## Target density among crystals of space group P2_1/c

This record asks which of 16 crystals of space group P2_1/c has a density of 6.275 g/cm³, to within 0.200 g/cm³. The density is calculated for one candidate at a time with PET-OMat-S in UPET. For reference, the mean atomic mass of every candidate is given below.

| candidate | mean atomic mass (u) |
|---|---|
| TiO2 | 26.6 |
| CoAs2 | 69.6 |
| AuTeI | 150.5 |
| Na3BN2 | 18.0 |
| HfO2 | 70.2 |
| RuOsP4 | 69.2 |
| TiSiO4 | 23.3 |
| SrSnS2 | 67.6 |
| TiWO4 | 49.3 |
| Ca4GeN4 | 32.1 |
| TiCo2NiSi2 | 46.8 |
| ZrO2 | 41.1 |
| SrVAs2 | 72.1 |
| GeSnO4 | 42.6 |
| TlBS3 | 62.3 |
| Ag2Se | 98.2 |

The choice was guided by earlier results for crystals of space group P2_1/c: where the mean atomic mass is higher, the density is mostly higher as well.

A first calculation for CoAs2 returns 7.377 g/cm³. The value is above the target, so TiWO4 is chosen for its lower mean atomic mass of 49.3 u. Its result is 7.068 g/cm³. To bring the value down, a candidate with a lower mean atomic mass is needed. Ca4GeN4, whose mean atomic mass is 32.1 u, gives 3.380 g/cm³. Taking the last two results as points on a straight line places the target at a mean atomic mass near 45.6 u. With 46.8 u, TiCo2NiSi2 is the nearest remaining candidate. It gives 6.373 g/cm³. This crystal is therefore the one sought, and the search ends here.